This part concerns SiGe2 (I-4m2). Using r2SCAN calculations in VASP 6.6.1, I search for the biaxial strain in the (110) plane at which its mean nearest-neighbour distance is 2.400 Å, give or take 0.002 Å. Runs are possible only at -2, -1, 0, +1 and +2 %, so the answer has to come from these settings.

At 0 % I get 2.412 Å.

The value so far was too high. Since stretching a crystal usually moves its atoms apart, I moved to -2 %, on the side this points to, and obtained 2.391 Å.

From a straight line through the two most recent points, the target should be near -1.1 %. Running at -1 %, the closest available setting, gives 2.401 Å.

Since this is within the tolerance, no further runs were needed.

The runs described in this report are summarised below in the order they were made.

| strain (%) | mean nearest-neighbour distance (Å) |
|---|---|
| 0 | 2.412 |
| -2 | 2.391 |
| -1 | 2.401 |